Question: which of 12 crystals that contain oxygen reaches a band gap of 3.782 eV, within 0.200 eV? Candidates are taken one by one and calculated with HSEsol in VASP 6.6.1. Before these calculations, the structures had been relaxed with PBE.

Each candidate's mean atomic mass is known beforehand:

```
candidate          structure  mean atomic mass (u)
LaLu2ScO6               P3m1                 62.98
Au2BiAsO8                 C2                 67.15
SiO2                     I-4                 20.03
HfSiO4                 F-43m                 45.10
SrPbS2O6                  Pm                 45.49
CaMn2O4                 Fddd                 30.56
ZrHfSi2O8               Pmmm                 37.82
ScAlO3                   R3c                 23.99
SiGeO4                  P6_3                 27.45
PbTiO3      cubic perovskite                 60.61
HfGeO3                  Amm2                 59.82
Ba3Ti2SnO9              Amm2                 51.36
```

The choice is guided by a trend seen earlier for crystals that contain oxygen. Those with a higher mean atomic mass mostly show a smaller band gap.

We start with HfSiO4. Its band gap comes out as 6.408 eV. Since the value lies above the target, we take Au2BiAsO8, whose mean atomic mass is higher at 67.15 u. Its result is 2.513 eV. A linear estimate through the last two points gives a mean atomic mass of about 59.97 u. The remaining crystal closest to that is HfGeO3, at 59.82 u. It comes out at 3.545 eV. Since the value lies below the target, we take Ba3Ti2SnO9, whose mean atomic mass is lower at 51.36 u. Its result is 3.704 eV. Since this lies within the tolerance, the search ends with this crystal.